The aim is to find, among 9 single layers that contain sulfur, one with an effective electron mass of 0.63 mₑ, within 0.01 mₑ. Candidates are calculated one after the other with LDA in SIESTA.

From earlier calculations, the band gap is known for each candidate. The values are:

```
candidate	band gap (eV)
PtSnSe2S2	1.077
SnS2	1.389
ZrHf2S6	0.933
GeS	1.179
TiSn2S6	0.407
SiS2	1.263
HfS2	0.963
Ga6Se5S	2.272
GeSn2Se3S3	0.478
```

For single layers that contain sulfur, earlier results link a larger band gap to a smaller effective electron mass in most cases. Candidates are chosen with this in mind.

For ZrHf2S6, the first candidate, the effective electron mass is 0.40 mₑ.

The value is too low. The candidate TiSn2S6 has a smaller band gap, 0.407 eV, and its result is 0.63 mₑ.

This matches 0.63 mₑ within the tolerance. The search ends here.